Among 10 films that contain tellurium, one with an electron affinity of 3.503 eV (within 0.030 eV) is sought. Candidates are calculated one after the other with r2SCAN in VASP. The following table lists the previously calculated band gap of each candidate.

```
candidate	crystal structure	film	band gap (eV)
GaInTeS2(010)	Imm2	15.0 Å	2.124
MgHgTe2(11-20)	R3m	6.9 Å	1.602
CdTe(10-10)	wurtzite	11.9 Å	1.659
Cs2TeCl6(111)	Fm-3m	12.0 Å	2.987
Sn3Te2Se(11-20)	P-3m1	8.7 Å	0.840
MgZn2Te3(11-20)	P3m1	4.4 Å	3.015
CdSnPbTe3(11-20)	P3m1	4.4 Å	1.213
Sc2GeTe4(100)	I-4m2	5.9 Å	0.944
Hg2TeSe(11-20)	R3m	4.6 Å	1.450
MgHgTeSe(11-20)	R3m	4.4 Å	2.438
```

For films that contain tellurium, earlier results show that a larger band gap mostly goes with a smaller electron affinity. This was used to guide the choice.

The first candidate is Cs2TeCl6(111), for which an electron affinity of 3.223 eV is obtained. As the result is below the target, GaInTeS2(010) was chosen next for its smaller band gap (2.124 eV). This gives 3.375 eV. The linear estimate based on the last two points gives a band gap of about 1.397 eV. Among the candidates not yet calculated, Hg2TeSe(11-20) is closest at 1.450 eV. It gives 3.925 eV. This is too high, so a crystal with a larger band gap is taken next: CdTe(10-10), with a band gap of 1.659 eV. It gives 3.882 eV. No crystal meeting the criterion was identified in four runs. The required band gap is estimated to lie between 1.659 eV and 2.124 eV, judging from the results obtained and the rule followed in the search. None of the candidates not yet computed has a value in that range. The best result was recorded for GaInTeS2(010): 3.375 eV.